I looked for the biaxial strain in the (100) plane at which TaAlO4 (Pbcn) has a mean nearest-neighbour distance of 1.9011 Å, within 0.0020 Å. The runs used PET-OMat-S in UPET 0.3.1. Keep in mind that the settings are limited to -3, -2, -1 and 0 %.

I began with a run at 0 %. It came out at 1.9052 Å.
The value so far is too high. We know that stretching a crystal usually moves its atoms apart. So I tried −1 % next. It gives 1.8961 Å.
The search ends without a match. The target of 1.9011 Å lies between the results for −1 % and 0 %, which are neighbouring settings. Both miss the tolerance. 0 % comes closest, with 1.9052 Å. A line between the two points gives about −0.5 %.